## Biaxial strain in the (001) plane required for a given volume per atom of W4Se3S5 (Pm)

For W4Se3S5 (Pm), the biaxial strain in the (001) plane is varied until the volume per atom equals 19.91 Å³ within 0.05 Å³. Each run uses r2SCAN+D3(BJ) in VASP. Runs are possible only at the following settings: 0, +1, +2 and +3 %.

Run 1 is made at 0 %. Result: 18.97 Å³. +2 % is chosen next because the value so far is too low and stretching a crystal usually gives it more volume. It gives 19.59 Å³.

Fitting a straight line to the last two results puts the target near +3.0 %. The run is made at +3 %, the nearest available setting, and gives 19.90 Å³. That lies within the tolerance, so no further run is needed. Total: three runs.